Finding a crystal with a given substitution energy among cadmium-doped crystals

This study searches among 10 cadmium-doped crystals for one with a substitution energy of 1.5 eV, to within 0.1 eV, calculating candidates one by one with SevenNet-l3i5 in SevenNet.

For each candidate, the distance to the site's neighbours has been computed before. The following table lists these values.

```json
[
  {"candidate": "Sc2InN3", "crystal structure": "P-3m1", "defect": "Cd-doped, cell of 36 atoms", "mean distance to neighbours (Å)": 2.405},
  {"candidate": "GaInCuAgSe4", "crystal structure": "I-4", "defect": "Cd-doped, cell of 32 atoms", "mean distance to neighbours (Å)": 2.679},
  {"candidate": "GaAlAs2", "crystal structure": "R3m", "defect": "Cd-doped, cell of 28 atoms", "mean distance to neighbours (Å)": 2.649},
  {"candidate": "In2Au3Pd6Bi", "crystal structure": "I4/mmm", "defect": "Cd-doped, cell of 24 atoms", "mean distance to neighbours (Å)": 3.016},
  {"candidate": "AlGaO3", "crystal structure": "Cm", "defect": "Cd-doped, cell of 30 atoms", "mean distance to neighbours (Å)": 2.102},
  {"candidate": "Al4As3P", "crystal structure": "Pmm2", "defect": "Cd-doped, cell of 32 atoms", "mean distance to neighbours (Å)": 2.646},
  {"candidate": "Lu2MgS4", "crystal structure": "spinel", "defect": "Cd-doped, cell of 28 atoms", "mean distance to neighbours (Å)": 2.561},
  {"candidate": "AuSn", "crystal structure": "NiAs type", "defect": "Cd-doped, cell of 32 atoms", "mean distance to neighbours (Å)": 2.969},
  {"candidate": "InSb", "crystal structure": "zinc blende", "defect": "Cd-doped, cell of 32 atoms", "mean distance to neighbours (Å)": 2.839},
  {"candidate": "ZnGeAs2", "crystal structure": "I-42d", "defect": "Cd-doped, cell of 32 atoms", "mean distance to neighbours (Å)": 2.632}
]
```

The search is guided by a trend seen in earlier results for cadmium-doped crystals, where a larger distance to the site's neighbours mostly comes with a lower substitution energy.

We begin with Cd-doped AlGaO3, for which the calculation gives 4.5 eV. To bring the value down toward the target, we move to a larger distance to the site's neighbours with Cd-doped GaAlAs2, whose distance to the site's neighbours is 2.649 Å. Its result is 0.5 eV. Joining the last two results with a straight line points to a distance to the site's neighbours of about 2.512 Å. Among those still untried, Cd-doped Lu2MgS4 (2.561 Å) is nearest, and its result is 1.5 eV. That value is close enough to the target of 1.5 eV, so this crystal is the one sought.